### Determination of the pressure that yields a target mean nearest-neighbour distance in Sn2Pb3O7 (I4/mmm)

The question addressed here is at which pressure the mean nearest-neighbour distance of Sn2Pb3O7 (I4/mmm) reaches 2.15 Å, within 0.01 Å. It is answered by SevenNet-l3i5 calculations in SevenNet. The set of settings at which runs are possible is limited to 0, 5, 10 and 15 GPa.

At 0 GPa, the first calculation yields 2.20 Å. The current value is too high. It is known that pressure usually brings the atoms closer together. The search therefore moves to 10 GPa, which yields 2.15 Å. At 10 GPa, the value of 2.15 Å falls within the tolerance, which concludes the search after two runs.